For Al2In3P5 (I-4m2), the biaxial strain in the (001) plane is varied until the calculated density equals 3.90 g/cm³ within 0.01 g/cm³. All runs use PET-OMat-S in UPET 0.3.1. Calculations are available only at the settings -2, -1, 0, +1 and +2 %.

The search begins at 0 %, where the result is 3.83 g/cm³. The value so far is too low. Since stretching a crystal usually lowers its density, the next run used -1 %, which gave 3.86 g/cm³. The last two results, joined by a straight line, point to about -2.3 %. Since the nearest available setting is -2 %, the next run is made there. It gives 3.90 g/cm³. This meets the target of 3.90 g/cm³ within the tolerance, and the search concludes after three runs.